Adjustment of biaxial strain in the (100) plane toward a set mean nearest-neighbour distance for Sr2RuSnO6 (C2/m)

This search sought the biaxial strain in the (100) plane giving Sr2RuSnO6 (C2/m) a mean nearest-neighbour distance of 2.1275 Å, within 0.0010 Å. All runs used PBE with VASP 6.6.1. Runs were possible only at -1, 0, +1 and +2 %.

A first calculation at 0 % returned 2.1199 Å. It is known that stretching a crystal usually moves its atoms apart. Because the current value was too low, +2 % was chosen next. It gave 2.1331 Å. A straight line through the last two runs reached the target at about +1.2 %. The nearest available setting, +1 %, gave 2.1271 Å. Target met at +1 %, with 2.1271 Å, after three runs.